The search covers 9 crystals that contain europium and seeks an elastic constant C33 of 307 GPa, within 8 GPa. The elastic constant C33 of each candidate is calculated separately with MACE-MPA-0 in MACE 0.3.16. The table below lists the formation energy of every candidate, taken from earlier calculations.

| candidate | structure | formation energy (eV/atom) |
|---|---|---|
| LaEuO3 | P3m1 | −3.22 |
| EuYAl6Ru4 | P6/mmm | −0.52 |
| EuZnSe2 | R-3m | −1.16 |
| Eu2TiSnO6 | P4/mmm | −2.78 |
| NaEuGa6 | P4/mmm | −0.20 |
| Eu2ZnAl3 | R-3m | −0.38 |
| EuZn2AsP | P3m1 | −0.72 |
| Eu2Al3In | R-3m | −0.40 |
| BaEuTi2O6 | P4/mmm | −3.26 |

Among crystals that contain europium, a higher formation energy mostly goes with a smaller value of elastic constant C33, according to earlier results. The search makes use of this.

1. The first candidate is EuZnSe2, with an elastic constant C33 of 94 GPa.
2. Too low a value calls for a lower formation energy, so BaEuTi2O6 (−3.26 eV/atom) follows. It gives 306 GPa.

The crystal therefore meets the requirement, and no further candidate is examined.